To find a crystal among 13 crystals of two elements with a volume per atom of 27.48 Å³ (within 0.70 Å³), I calculated candidates one at a time using BLYP in GPAW. Below is the mean atomic mass of each candidate, which is known in advance.

```json
[
  {"candidate": "BP", "structure": "zinc blende", "mean atomic mass (u)": 20.9},
  {"candidate": "NbRh", "structure": "P4/mmm", "mean atomic mass (u)": 97.9},
  {"candidate": "YHg", "structure": "CsCl type", "mean atomic mass (u)": 144.7},
  {"candidate": "InP", "structure": "zinc blende", "mean atomic mass (u)": 72.9},
  {"candidate": "TaN", "structure": "rock salt", "mean atomic mass (u)": 97.5},
  {"candidate": "GaSb", "structure": "zinc blende", "mean atomic mass (u)": 95.7},
  {"candidate": "ZnO", "structure": "wurtzite", "mean atomic mass (u)": 40.7},
  {"candidate": "AlN", "structure": "wurtzite", "mean atomic mass (u)": 20.5},
  {"candidate": "MnPd", "structure": "P4/mmm", "mean atomic mass (u)": 80.7},
  {"candidate": "SiC", "structure": "P6_3mc", "mean atomic mass (u)": 20.0},
  {"candidate": "MgS", "structure": "wurtzite", "mean atomic mass (u)": 28.2},
  {"candidate": "CaO", "structure": "rock salt", "mean atomic mass (u)": 28.0},
  {"candidate": "InPd", "structure": "rock salt", "mean atomic mass (u)": 110.6}
]
```

For crystals of two elements, earlier results suggest that a higher mean atomic mass usually comes with a larger volume per atom, so the choice follows that trend.

The first candidate is SiC, and its volume per atom comes out as 10.78 Å³.

With the last result too low, InPd follows (mean atomic mass 110.6 u, which is higher), and it gives 22.17 Å³.

That is too low, so a crystal with a higher mean atomic mass comes next: YHg, whose mean atomic mass is 144.7 u. It gives 27.15 Å³.

So YHg does it, giving 27.15 Å³, after three runs.